The task was to identify, among 13 crystals that contain titanium, a crystal with a density of states at the Fermi level of 0.82 states/eV per atom ± 0.07 states/eV per atom. I calculated candidates one by one using r2SCAN in the unnamed code. From earlier calculations I already have the mean nearest-neighbour distance for every candidate, as shown in the following table.

```
candidate     structure  mean nearest-neighbour distance (Å)
Ti4In2BO          P-3m1                                 2.36
Ti6Si2B           P-62m                                 2.50
HfTiN2           P4/mmm                                 2.20
TiTaRu2         Heusler                                 2.70
TiTa               R-3m                                 2.94
TiTa          CsCl type                                 2.83
Ti3Sn        Cu3Au type                                 2.94
Ti4In2SiO         P-3m1                                 2.46
Ti3Ag        Cu3Au type                                 2.88
Ti3Zn        Cu3Au type                                 2.83
TiInN2           P4/mmm                                 2.21
Ti3Mo3SiGe2       P-62m                                 2.56
Ti4In2NO          P-3m1                                 2.32
```

Among crystals that contain titanium, earlier results indicate that a larger mean nearest-neighbour distance usually comes with a higher density of states at the Fermi level. This tells me which candidate to try.

I began with TiTa (R-3m), whose density of states at the Fermi level I calculated as 1.37 states/eV per atom.

The result is above the target. Next came Ti3Mo3SiGe2, with a smaller mean nearest-neighbour distance of 2.56 Å, which gave 0.78 states/eV per atom.

The calculation for Ti3Mo3SiGe2 gave 0.78 states/eV per atom, which meets the target of 0.82 states/eV per atom. The search took two runs.